Using PET-OMAD-S in UPET 0.3.1, I vary the biaxial strain in the (001) plane until the volume per atom of Sr3ZrTi2O9 (P4/mmm) is 12.9 Å³ to within 0.1 Å³. My runs have to be done at one of -3, -1.5, 0, +1.5 and +3 %.

The first run, at 0 %, gives 12.6 Å³. So far the result is too low. I know that stretching a crystal usually gives it more volume, so the next setting to try was +1.5 %. It gave 12.9 Å³. Good enough: the result is within tolerance, and I made two runs in total.